At which biaxial strain in the (0001) plane does the minimum direct gap of WMo3Se8 (P-6m2) come to 1.21 eV, within a tolerance of 0.01 eV? This is established through calculations with rev-vdW-DF2 using VASP. Only the settings 0, +0.5, +1 and +1.5 % are accessible to calculation.

At 0 %, the first run produces a value of 1.31 eV. The search began at the edge of the range of settings, where the computed value proved too high. All remaining candidates lie on a single side, and among them +1 % is examined next, with a result of 1.21 eV. This value lies within the tolerance, and the search concludes.